### What pressure gives InS (Pnnm) the band gap we are after

Calculations with PBE0@PBE, run in GPAW, are used to find the pressure that brings the band gap of InS (Pnnm) to 1.627 eV, allowing 0.030 eV either way. The structures used here come from an earlier relaxation with PBEsol, a different method from the one used for the values. The calculations can only be run at a fixed set of settings, however: 0, 1, 2 and 3 GPa.

The opening run is made at 1 GPa and returns 1.853 eV. Too high, then. Since one result says nothing about the direction of change, a further run follows at 3 GPa, producing 1.565 eV. The target lies between the results at 1 GPa and 3 GPa, so the next run is at 2 GPa, between the two. It gives 1.644 eV. That is within the tolerance, so the search stops here.